### The effective electron mass across crystals of three elements and how to hit a target

The aim here is to find, among 11 crystals of three elements, one with an effective electron mass of 0.125 mₑ to within 0.020 mₑ. Each candidate is calculated in turn using PBEsol in VASP.

From earlier calculations, we have the following values of band gap for the candidates.

```
candidate,structure,band gap (eV)
Ca4CCl4,I4/mmm,0.7
Rb5Br2Cl3,Immm,4.4
NaLi7F8,Fm-3m,8.4
YAl3O6,R3,5.0
Na4H3F,Pm-3m,3.7
Ba2SbI,P3m1,1.4
LiClO4,Cmcm,5.9
Al2SbAs,Ima2,0.5
AlInO3,Imma,1.8
Ca2MgO3,P-3m1,3.9
Na2SeO3,P321,4.0
```

For crystals of three elements, a larger band gap has mostly gone along with a larger effective electron mass in earlier results. That trend guides which candidate to try.

The first candidate is Ca2MgO3, with an effective electron mass of 0.657 mₑ. The last result is too high, which points to a crystal with a smaller band gap. For Al2SbAs, with 0.5 eV, we get 0.119 mₑ. It therefore matches the target of 0.125 mₑ, and the search is complete.